# Finding the pressure that gives InAg5Sn2 (Pmm2) the right lattice parameter c

The aim here is to find the pressure at which the lattice parameter c of InAg5Sn2 (Pmm2) reaches 5.201 Å, within 0.005 Å. Calculations with SCAN in VASP 6.6.1 provide the answer. Runs are available at 0, 1, 2 and 4 GPa and at no other settings.

At 0 GPa, the opening run comes out at 5.263 Å.

So far the result is too high. Physics offers a guide here: pressure usually shortens the lattice parameters. Following that hint, the next run uses 2 GPa and yields 5.199 Å.

With that, the target of 5.201 Å is met within the tolerance, and two runs turned out to be enough.